We search 15 films that contain sulfur for an electron affinity of 4.353 eV within 0.100 eV, calculating each candidate separately with optB88-vdW in CP2K 2026.2. We take the crystal structures from relaxations carried out with PBEsol. The following table lists the band gap for each candidate, taken from earlier calculations.

\begin{tabular}{lrrr}
\hline
candidate & crystal structure & film & band gap (eV) \\
\hline
GaInS3(11-20) & R3c & 6.4 Å & 1.054 \\
PdSeS(010) & Pca2\_1 & 5.7 Å & 0.855 \\
K4SeC4S3N4(010) & – & 13 Å, Se at the surface & 3.976 \\
ZrSnS4(110) & Imma & 7.7 Å & 0.868 \\
K4TeC4S3N4(010) & – & 13 Å, Te at the surface & 3.554 \\
KCSN(010) & – & 13 Å, S at the surface & 4.104 \\
Zn5SeS4(11-20) & R3m & 7.7 Å & 2.413 \\
MgZnS2(11-20) & R3m & 3.9 Å & 3.118 \\
Zn5TeSe2S2(100) & Imm2 & 6.0 Å & 1.413 \\
BaSrS2(110) & – & 8 Å, Ba at the surface & 1.913 \\
SrS(110) & – & 8 Å, Sr at the surface & 2.142 \\
LiGaS2(010) & Pna2\_1 & 3.9 Å & 3.029 \\
ZnCd4Se3S2(100) & Imm2 & 6.2 Å & 1.713 \\
K4C4S3N4O(010) & – & 13 Å, O at the surface & 4.185 \\
SrSnS2(110) & – & 8 Å, Sn at the surface & 1.047 \\
\hline
\end{tabular}

For films that contain sulfur, earlier results link a larger band gap to a smaller electron affinity in most cases, and the choice of the next candidate follows this trend.

1. We start with Zn5TeSe2S2(100), whose electron affinity comes out as 3.941 eV.
2. The result falls short of the target. We pick SrSnS2(110), with a smaller band gap of 1.047 eV, and obtain 4.354 eV.

This is the crystal the search looks for, so the search stops.